**Finding the share of Ga replaced by Al that gives LuGa3O6 (Cm) a chosen formation energy**

The question here is at which share of Ga replaced by Al the formation energy of LuGa3O6 (Cm) comes to -2.4158 eV/atom, to within 0.0500 eV/atom. Calculations with PBE in VASP are used to find it. For this question, results are available only for 0, 33.3, 66.7 and 100 %.

The first run, at 33.3 %, gives -2.5472 eV/atom.
We are too low so far, but one point alone does not show the direction. A run at 0 % gives -2.2777 eV/atom.
Since the neighbouring settings 0 % and 33.3 % give results on either side of the target of -2.4158 eV/atom, and both fall outside the tolerance, the search cannot succeed with the settings available. The nearer result belongs to 33.3 %, at -2.5472 eV/atom. Linear interpolation between the two suggests a setting of about 17 %.